I wanted to find the pressure at which GeAs2Te2S2 (Cm) had a mean nearest-neighbour distance of 2.4379 Å, to within 0.0008 Å, and ran LDA calculations in CP2K to find it. Only the settings 0, 2, 4 and 6 GPa were available for runs, so I could not check anything in between.

The starting point was 6 GPa, and the run there gave 2.4616 Å. The result from the first run, made at an end setting, was too high. Because no setting existed past that end, the search could only continue in one direction, and 4 GPa gave 2.4450 Å. That moved in the right direction but fell short, so I went further, to 2 GPa, which gave 2.4401 Å. The result had moved toward the target without reaching it, so I pushed on to 0 GPa and got 2.4363 Å. I stopped once it was clear that no setting would work. 0 GPa and 2 GPa are neighbours, and their results enclosed 2.4379 Å, but neither came within the tolerance. A straight line through the two results crosses the target at about 0.8 GPa. The closest actual result was 2.4363 Å, for 0 GPa.